**Finding the share of Ga replaced by Al that gives Ga2CdS4 (I-4) a target band gap**

The aim of this search is to find the share of Ga replaced by Al at which the band gap of Ga2CdS4 (I-4) reaches 3.330 eV, within 0.030 eV. Each run is an HSE06@PBE calculation in GPAW 26.7.0. Before these calculations, the structures had been relaxed with a different method, r2SCAN. Calculations are possible at 0, 25, 50, 75 and 100 %. Settings in between these values are not covered.

The starting point is 75 %, and the result there is 3.635 eV. The value is too high. Since one run alone does not tell which direction lowers it, a second run follows at 50 %, giving 3.475 eV.

A straight line through the last two runs reaches the target at about 27 %. The nearest available setting is 25 %, which gives 3.342 eV. With this result inside the tolerance, the workflow stops, having used three runs in total.